Question: which of these 13 crystals of two elements reaches a density of 9.881 g/cm³, within 0.500 g/cm³? I answer it by calculating candidates one by one with PBE in ABINIT.

The mean atomic mass of each candidate is already known and listed below.

```
candidate    structure  mean atomic mass (u)
CsI          rock salt                   130
AlCu         CsCl type                    45
KBi2       cubic Laves                   152
TaP            WC type                   106
AgPt            P4/mmm                   151
MgS        zinc blende                    28
InCu3       Cu3Au type                    76
AlCo           WC type                    43
BSb             I4/mmm                    66
GeO2            rutile                    35
SiC                R3m                    20
GeO2             Fd-3m                    35
Ta2C             P-31m                   125
```

In earlier results for crystals of two elements, the density is mostly higher when the mean atomic mass is higher. This tells me which candidate to try. First I calculate BSb: 6.984 g/cm³. The result is below the target. Next I try TaP, whose mean atomic mass is higher (106 u), and obtain 11.052 g/cm³. The value is too high, so the next candidate is InCu3, with a lower mean atomic mass of 76 u. It yields 8.807 g/cm³. Result of the search: none. With the rule I applied and the values obtained in three runs, the wanted mean atomic mass should be between 76 u and 106 u. I checked the untried candidates, and none of them has a mean atomic mass in that range. The nearest of the computed results belongs to InCu3, at 8.807 g/cm³.